# The elastic constant C33 across crystals of three elements and the search for a desired value

Calculations with MACE 0.3.16, using MACE-MPA-0+D3(BJ), are performed candidate by candidate in order to find which of 10 crystals of three elements has an elastic constant C33 of 35.37 GPa, within 7.00 GPa.

For each candidate the volume per atom has been computed before, and the results are set out here.

```
candidate  structure  volume per atom (Å³)
RbNiCl3     P6_3/mmc                  24.9
Mg2PbI6          R3m                  36.1
Ga5InAs6        P3m1                  23.9
La2GeBr2        R-3m                  34.0
CdSnO3           R32                  13.1
MgZn5O6           R3                  12.1
SiGeO4           I-4                  15.4
ZnSnSe2          R3m                  26.8
Sn4SeS7          R3m                  23.1
ZrGeO4         I-4m2                  12.8
```

In earlier results for crystals of three elements, the volumes per atom and elastic constants C33 have mostly moved in opposite directions, a larger volume per atom usually meaning a lower elastic constant C33. The selection follows this pattern.

We begin with Ga5InAs6, which gives 147.98 GPa. The value lies above the target, and Mg2PbI6, whose volume per atom of 36.1 Å³ is larger, is tried next. The result is 21.93 GPa. A linear estimate places the target at a volume per atom of about 34.8 Å³, and the remaining candidate nearest to it is La2GeBr2, whose volume per atom is 34.0 Å³. Its result is 25.20 GPa. Of the candidates not yet calculated, ZnSnSe2, with a volume per atom of 26.8 Å³, lies nearest to the linear estimate of 27.5 Å³. It gives 42.87 GPa. No crystal meeting the target of 35.37 GPa was found. On the basis of the results and of the rule by which candidates were chosen, its volume per atom ought to lie between 26.8 Å³ and 34.0 Å³. None of the untried candidates falls there, and the closest result, that of ZnSnSe2, was 42.87 GPa.